Selecting from crystals that contain tellurium by minimum direct gap

Here the question is which of 12 crystals that contain tellurium reaches a minimum direct gap of 2.709 eV, within 0.060 eV. The candidates are calculated with PBEsol in VASP, one at a time. The following table lists the candidates together with their mean atomic mass, which is already known.

| candidate | mean atomic mass (u) |
|---|---|
| Cs6ZnSnTe6 (Cm) | 124.80 |
| Sn2Pb3Te4Se (Cm) | 144.84 |
| Mg2TeSe (P3m1) | 63.80 |
| Zn2CdHgTe4 (R3m) | 119.27 |
| Ge2Pb3Te5 (R-3m) | 140.49 |
| SnPb4Te5 (C2/m) | 158.55 |
| Sc3SbTe5Se (Cm) | 97.36 |
| KTlTe (Pnma) | 123.69 |
| GaCd2AgTe4 (I-42m) | 114.10 |
| Zn4Te3Se (P-4m2) | 90.41 |
| Cd3Te2Se (P6_3mc) | 111.90 |
| Ca2TeO5 (C2/c) | 35.97 |

Among crystals that contain tellurium, earlier results show a general pattern: where the mean atomic mass is higher, the minimum direct gap is mostly smaller. This helps guide the search. First we calculate GaCd2AgTe4 and obtain 0.444 eV. Below the target: a lower mean atomic mass is needed, and Ca2TeO5, at 35.97 u, gives 2.708 eV. With this result the search ends: this crystal is the one that was looked for.